At which strain along [0001] under uniaxial stress would the minimum optical phonon frequency of Y2SeO2 (P-3m1) come to 128 cm⁻¹, within 1 cm⁻¹? We answered this with PBE runs in VASP. The available runs covered -2, -1, 0, +1 and +2 % and no other settings.

A first run at 0 % gave 133 cm⁻¹. The value was above the target, and the direction was not yet known, so we tried -1 % next. This gave 135 cm⁻¹. A linear estimate from the last two runs put the target near +2.5 %, so we ran at +2 %, the closest setting available. It gave 128 cm⁻¹. This met the target of 128 cm⁻¹ within the tolerance after three runs in total.

The runs are listed below in the order in which they were done.

| strain (%) | min. optical phonon at Γ (cm⁻¹) |
|---|---|
| 0 | 133 |
| -1 | 135 |
| 2 | 128 |